Using PBE in GPAW 26.7.0, runs at several settings of the strain along [010] under uniaxial stress are made until the mean nearest-neighbour distance of HfTiGe2 (Cmmm) lies within 0.0010 Å of 2.6730 Å. The available settings are limited to -1.5, 0, +1.5 and +3 %.

The search begins at 0 %, with a result of 2.6645 Å.

The result is too low. With only one point the direction is unknown, so the next run is at +1.5 %, giving 2.6564 Å.

A straight line through the last two runs reaches the target at about -1.6 %. The nearest available setting is -1.5 %, which gives 2.6731 Å.

The target value 2.6730 Å is reached within the tolerance, which ends the search.